Candidates: 10 crystals of space group P6_3/mmc. Wanted: a maximum zone-centre phonon frequency without LO shift of 362.13 cm⁻¹, allowing 30.00 cm⁻¹. Each is calculated in turn with MACE-MPA-0 in MACE.

Earlier calculations already give the mean nearest-neighbour distance of every candidate. Listed below.

```
candidate,mean nearest-neighbour distance (Å)
GdScIn,3.13
GdZnTl,2.93
GaRu2,2.53
Ti2InB,2.40
LiYO2,1.93
Ti2In,2.78
CuScO2,1.91
Nb4Al3C6,2.11
Zr4AlC3,2.39
Mg2SiPb,2.99
```

In earlier results for crystals of space group P6_3/mmc, a lower maximum zone-centre phonon frequency without LO shift was mostly found together with a larger mean nearest-neighbour distance. This steers the choice.

Began with LiYO2 and got 859.33 cm⁻¹. Going to a larger mean nearest-neighbour distance because the value is too high: Ti2In, mean nearest-neighbour distance 2.78 Å, result 233.15 cm⁻¹. Linear estimate from the last two results: target near a mean nearest-neighbour distance of 2.60 Å. Closest remaining candidate is GaRu2 (2.53 Å). Result: 234.87 cm⁻¹. Since the last result is too low, tried Zr4AlC3 (a smaller mean nearest-neighbour distance, 2.39 Å) and got 623.13 cm⁻¹. The last two results, joined by a straight line, meet the target at a mean nearest-neighbour distance of about 2.48 Å. Of the remaining crystals, Ti2InB (2.40 Å) is closest. It gives 438.34 cm⁻¹. Search closed without a match. Going by the results so far and the rule used to guide the search, the crystal sought should have a mean nearest-neighbour distance between 2.40 Å and 2.53 Å, but none of the untried candidates falls in that range. Closest result: Ti2InB, at 438.34 cm⁻¹.